### Selection among crystals that contain indium by minimum direct gap

This search looks for a crystal with a minimum direct gap of 1.870 eV, within 0.050 eV, among 11 crystals that contain indium. Each candidate is calculated separately with PBE+D3 as implemented in SIESTA. Earlier calculations give the following values of mean nearest-neighbour distance for the candidates.

```
candidate   structure  mean nearest-neighbour distance (Å)
Al2InAsP2       I-4m2                                2.438
LuInO3       P6_3/mmc                                2.162
AlGa2InP4        P3m1                                2.407
Al2GaInO6          R3                                1.927
AlGaIn2O6          R3                                1.977
InTe         P6_3/mmc                                2.843
GaIn2P3            Cm                                2.465
InAgP2O6           C2                                1.740
Al3InAs2P2        R3m                                2.436
Al7InP8           R3m                                2.388
Ga3In2P5           C2                                2.426
```

For crystals that contain indium, earlier results indicate that the minimum direct gap is mostly smaller where the mean nearest-neighbour distance is larger. This trend is used to select the next candidate.

The search begins with GaIn2P3, which gives 0.783 eV. Since the value falls short of the target, the search moves to a smaller mean nearest-neighbour distance and takes AlGaIn2O6 (1.977 Å). Its result is 1.885 eV. This meets the target within the tolerance, and the crystal sought is thus identified.